Here the density of Zn3HgS4 (P-4m2) should come out at 5.093 g/cm³, within 0.009 g/cm³. The unknown is the biaxial strain in the (001) plane. We search for it with r2SCAN runs in the unnamed plane-wave code. The available settings are -2.4, -1.2, 0, +1.2 and +2.4 %. No others can be run.

To begin, we take -2.4 %. This yields 5.283 g/cm³.

The result so far is too high. Physics gives a guide here: stretching a crystal usually lowers its density. Following it, we choose 0 % and obtain 5.181 g/cm³.

On a straight line through the last two results, the target lies at about +2.1 %. At +2.4 %, the nearest available setting, we get 5.097 g/cm³.

The target is met at +2.4 %, with 5.097 g/cm³. In total we needed three runs.